## Which of the sheets that contain antimony has the wanted electron affinity

To find which of 14 sheets that contain antimony had an electron affinity of 5.24 eV (tolerance 0.05 eV), I calculated the electron affinity candidate by candidate using CP2K 2026.2 with optB88-vdW.

I started from the mean nearest-neighbour distance values that earlier calculations had produced for the candidates:

```
candidate,form,mean nearest-neighbour distance (Å)
Bi5SbSe9,single layer,2.91
CdSnSb2S6,single layer,2.49
BiSb3Te6,single layer,3.08
Bi5SbTe9,single layer,3.12
Sb2Se3,"turned 180°, Se over a deeper Se",2.88
SbAsTe2Se,single layer,2.94
Sb2Te3,single layer,3.09
Bi2Sb4Se9,single layer,2.88
BiSb5Se9,single layer,2.88
BiSb3Se6,single layer,2.86
Sb2S3,single layer,2.76
BiSbBr6,single layer,2.88
BiSbTe2Se,single layer,3.07
BiSb3S6,single layer,2.68
```

Among sheets that contain antimony, earlier results showed mean nearest-neighbour distance and electron affinity mostly moving in opposite directions: a larger mean nearest-neighbour distance usually meant a smaller electron affinity. This guided the choice.

The first candidate was BiSb3S6, and its electron affinity came out as 5.57 eV. That was too high, so I took a crystal with a larger mean nearest-neighbour distance next: Sb2S3, with a mean nearest-neighbour distance of 2.76 Å. It gave 5.56 eV. The result was above the target, so the next candidate needed a larger mean nearest-neighbour distance. I chose BiSb3Se6 (2.86 Å), which gave 5.25 eV. That was within the tolerance of the target, so this crystal was the one I was looking for.